We wanted to find the strain along [001] under uniaxial stress at which LaIr2Si2 (P4/nmm) had a density of 10.868 g/cm³, give or take 0.006 g/cm³. For that we ran PET-MAD-S 1.6 in UPET 0.3.1. Only the settings -1, 0, +1 and +2 % are admissible for the calculations.

At 0 %, the starting point, the calculation gave 10.910 g/cm³.

At this point the value was too high. We knew that stretching a crystal usually lowers its density, so we moved to +1 %, which gave 10.867 g/cm³.

That fell inside the tolerance, and we were done after two runs.

By interpolation between the runs, the setting for exactly 10.868 g/cm³ was about +0.98 %.